## Tuning Be4CdTe5 (I-4m2) to a target transverse strain by way of the strain along [001] under uniaxial stress

The question is at which strain along [001] under uniaxial stress the transverse strain of Be4CdTe5 (I-4m2) comes to 0.28 %, within 0.05 %. It is settled by HSE06 calculations run in the unnamed plane-wave code. Possible settings: -1.6, -0.8, +0.8 and +1.6 % only.

Run one is at +1.6 % and gives −0.48 %. A crystal that is stretched in one direction usually shrinks across it. With the current value too low, that points to +0.8 %, which gives −0.25 %. A linear estimate from the last two runs points to about −1.04 %. The closest available setting, −0.8 %, gives 0.25 %. This is within the tolerance, so the search ends.